We set out to find which thickness of a film with (11-20) faces gives GaInN2 (P3m1) a mean nearest-neighbour distance of 1.9405 Å, within 0.0006 Å, by calculating with PBEsol in VASP. The choice is limited, as the calculations can be carried out only at 5, 6.7, 8.4 and 10.1 Å.

The opening run is made at 8.4 Å and returns 1.9564 Å. That is too high, and a single run does not show which way to go, so a second is made at 10.1 Å. It gives 1.9590 Å. That moved away from the target, so we turn round and try 5 Å on the other side, which gives 1.9386 Å. Since the results at 5 Å and 8.4 Å bracket the target, we try 6.7 Å, which sits between them, and obtain 1.9402 Å. That is within the tolerance, so the search stops here.